## Finding the biaxial strain in the (0001) plane at which AlCu (WC type) reaches a target volume per atom

The volume per atom of AlCu (WC type) should come to 13.073 Å³, within 0.020 Å³. Calculations in the unnamed code with LDA show at which biaxial strain in the (0001) plane this happens. Runs are possible only at 0, +0.8, +1.6 and +2.4 %.

The first run, at 0 %, gives 12.800 Å³.

The current result is too low. It is known that stretching a crystal usually gives it more volume. This points to +0.8 %, which gives 12.937 Å³.

A linear estimate places the target at about +1.59 %. Since +1.6 % is the nearest available setting, the next run uses it and gives 13.068 Å³.

The result is close enough to the target of 13.073 Å³. The search stops here.

In order of execution, the runs are as follows.

| strain (%) | volume per atom (Å³) |
|---|---|
| 0 | 12.800 |
| 0.8 | 12.937 |
| 1.6 | 13.068 |